## Screening crystals that contain yttrium for a chosen formation energy

The search covers 10 crystals that contain yttrium, with a formation energy of -3.29 eV/atom, within 0.10 eV/atom, as the aim. One candidate at a time is calculated with r2SCAN in VASP. Earlier calculations give the mean nearest-neighbour distance of each candidate, as listed in the table below.

| candidate | structure | mean nearest-neighbour distance (Å) |
|---|---|---|
| La2YAlO6 | P3m1 | 2.22 |
| YAg3Br6 | Fm-3m | 2.97 |
| YInO3 | Pm | 2.19 |
| Y3AlO6 | R-3 | 2.09 |
| YTaO4 | P2_1/c | 2.01 |
| Y2TaAs3O | Immm | 2.47 |
| YGa3 | Cu3Au type | 3.00 |
| Y3ScO6 | P3m1 | 2.22 |
| YHg | rock salt | 3.06 |
| La3Y3Ta2O14 | C2 | 2.12 |

Earlier results for crystals that contain yttrium show that those with a larger mean nearest-neighbour distance mostly have a higher formation energy. The choice of candidate follows this rule.

The calculation for YHg, taken first, yields -0.37 eV/atom. Since the result lies above the target, the next candidate should have a smaller mean nearest-neighbour distance. The choice is La2YAlO6 (2.22 Å), giving -3.33 eV/atom. This is the crystal in question, and no further candidates need be examined.